**Biaxial strain in the (001) plane as a route to a target mean nearest-neighbour distance in ZnNi3C (Pm-3m)**

Calculations with PBEsol in VASP are used to find at which biaxial strain in the (001) plane the mean nearest-neighbour distance of ZnNi3C (Pm-3m) comes to 2.0149 Å, within 0.0006 Å. Runs could be performed at 0, +1, +2 and +3 % and at no other settings.

A first calculation at +3 % gives 2.0273 Å.

The value so far was too high. Since stretching a crystal usually moves its atoms apart, the next run moved to +2 %, which gave 2.0229 Å.

Drawing a straight line through the last two results puts the target near +0.2 %, so the next run is at 0 %, the closest setting available. It gives 2.0153 Å.

Since this is within the tolerance of the target value, the search was complete after three runs.